The aim is to find the biaxial strain in the (0001) plane at which the mean nearest-neighbour distance of Ti2TaNbN4 (R3m) comes to 2.153 Å, within 0.001 Å. Calculations with r2SCAN in VASP are used for this. The runs are restricted to the settings -1.6, -0.8, 0, +0.8 and +1.6 %. Intermediate values cannot be computed.

A first run is made at 0 %. It gives 2.143 Å.
It is known that stretching a crystal usually moves its atoms apart. With the current value too low, this points to +0.8 % as the next setting, which gives 2.148 Å.
The last two runs, joined by a straight line, point to about +1.60 %. At +1.6 %, the nearest setting available, the result is 2.153 Å.
The result lies within the tolerance of the target value, so the search is complete after three runs.